One at a time, 13 point defects in crystals that contain gallium are calculated with PBE in the unnamed code until one gives a maximum gap near the Fermi level of 0.33 eV within 0.05 eV. The table below lists the distance to the site's neighbours of each candidate, known from earlier calculations.

| candidate | crystal structure | defect | mean distance to neighbours (Å) |
|---|---|---|---|
| Al2Ga2AsP3 | Cm | Si-doped, cell of 32 atoms | 2.41 |
| Al2GaN3 | Cm | Hg-doped, cell of 36 atoms | 2.22 |
| Ga2O3 | C2/m | F-doped, cell of 30 atoms | 2.10 |
| Ga3InS6 | R3 | Zn-doped, cell of 40 atoms | 2.57 |
| Ga2In3P5 | R3m | Mg-doped, cell of 30 atoms | 2.51 |
| Ga5InAsP5 | P3m1 | 5% Ti | 2.45 |
| GaP | wurtzite | C-doped, cell of 36 atoms | 2.04 |
| Sc3GaN4 | R-3m | C-doped, cell of 32 atoms | 2.21 |
| Sr2VGaO6 | Fm-3m | F-doped, cell of 40 atoms | 2.09 |
| Ga4As3P | R3m | Zn-doped, −0.5% biaxial strain in the (0001) plane, cell of 32 atoms | 2.42 |
| Sc2GaInO6 | Cm | N-doped, cell of 30 atoms | 1.88 |
| AlGa2As2P | P3m1 | Se-doped, cell of 24 atoms | 2.59 |
| GaInO3 | R-3 | N-doped, cell of 40 atoms | 2.16 |

Earlier results for point defects in crystals that contain gallium indicate that those with a larger distance to the site's neighbours mostly have a smaller maximum gap near the Fermi level, which is used to guide the search. The first candidate, Zn-doped Ga4As3P, gives a maximum gap near the Fermi level of 0.49 eV. Since the value is too high, Ga5InAsP5 with 5% Ti is tried next, having a larger distance to the site's neighbours of 2.45 Å. It yields 0.29 eV. Matching the target of 0.33 eV, this crystal is the one sought, found after two runs.